Selection of a crystal by maximum zone-centre phonon frequency without LO shift from crystals that contain indium

The aim is to find which of 13 crystals that contain indium has a maximum zone-centre phonon frequency without LO shift of 248.41 cm⁻¹, within 20.00 cm⁻¹. The maximum zone-centre phonon frequency without LO shift is calculated with r2SCAN in the unnamed code, one candidate at a time.

From earlier calculations, the candidates have the following volumes per atom.

| candidate | structure | volume per atom (Å³) |
|---|---|---|
| AlGaIn4N6 | P3m1 | 14.0 |
| InSb2BrO4 | P4/mmm | 15.8 |
| Al2GaIn2P5 | R3m | 22.5 |
| In5Sb2As3 | Imm2 | 31.1 |
| AlInP2 | Pmn2_1 | 23.0 |
| GaIn2P3 | Imm2 | 23.8 |
| GaInS2 | P4/mmm | 20.2 |
| InBP2 | P3m1 | 18.2 |
| NbInO4 | P2/c | 12.1 |
| Ti3InN4 | Pm-3m | 10.4 |
| GaIn2As2P | P3m1 | 25.7 |
| InAgAsCl | P3m1 | 28.1 |
| AlGaIn2N4 | Cm | 13.0 |

For crystals that contain indium, earlier results show that a larger volume per atom mostly goes with a lower maximum zone-centre phonon frequency without LO shift, and the choice of candidates follows this.

InBP2 comes first and gives 711.31 cm⁻¹. Since the value exceeds the target, In5Sb2As3 follows, with a larger volume per atom (31.1 Å³) and a result of 218.33 cm⁻¹. The last two results, joined by a straight line, point to a volume per atom of about 30.3 Å³. The nearest candidate left is InAgAsCl (28.1 Å³), which gives 235.83 cm⁻¹. The result meets the target of 248.41 cm⁻¹ within tolerance, and the search ends with this crystal after three runs.